At which share of W replaced by Ti does the density of states near the Fermi level of W (Pm-3n) reach 0.50 states/eV per atom, within 0.01 states/eV per atom? I answer this with rSCAN calculations in VASP. All calculations start from structures relaxed with another method, r2SCAN. For this exercise, runs are possible at 0, 3.12, 6.25 and 12.5 % only.

The first calculation is at 0 %. It gives 0.39 states/eV per atom. Because the first setting was already the last one available in its direction, a value that is too low leaves me with one side to search. I pick 6.25 % and obtain 0.50 states/eV per atom. That is within the tolerance, which ends the search.